# Finding the biaxial strain in the (001) plane that gives BaSrZr2O6 (P4/mmm) the wanted strain normal to the plane

In this exercise, the biaxial strain in the (001) plane is varied until the strain normal to the plane of BaSrZr2O6 (P4/mmm) lies within 0.10 % of -0.92 %. The strain normal to the plane is calculated with PBEsol in VASP 6.6.1. You may choose from -2, -1, +1 and +2 %, and no other settings are possible.

Starting at -1 %, the result is 0.49 %.

So far the result is too high, and it is known that a crystal that is stretched in a plane usually gets thinner across it. The search therefore continues with +2 % and obtains -0.89 %. Since this is within the tolerance, no further runs are needed. In total the search took two runs.